We sought the biaxial strain in the (010) plane at which the mean nearest-neighbour distance of Ge7Sn5 (C2) reaches 2.624 Å, within 0.001 Å, using MACE-MPA-0 calculations in MACE 0.3.16. Runs are available at -1.5, 0, +1.5 and +3 % and at no other settings.

At 0 %, the calculated value is 2.618 Å. Given that stretching a crystal usually moves its atoms apart, and that the value found so far is too low, the search continues at +3 %. The result there is 2.630 Å. The last two values, joined by a straight line, point to about +1.5 %. Since +1.5 % is the closest available setting, it was used next and gives 2.623 Å. This lies within the tolerance, and the search ends here.